This entry determines, by r2SCAN calculations in GPAW, the pressure at which Sc3InB (Pm-3m) attains a lattice parameter a of 4.584 Å within 0.009 Å. For this question I am restricted to runs at 0, 3, 6 and 12 GPa.

At 0 GPa the result is 4.680 Å.

The value so far is too high. Since pressure usually shortens the lattice parameters, I move to 3 GPa, which gives 4.627 Å.

The linear estimate through the last two points is 5.4 GPa. Taking the nearest available setting, 6 GPa, I obtain 4.581 Å.

The result falls inside the tolerance, and I stop the search at this point.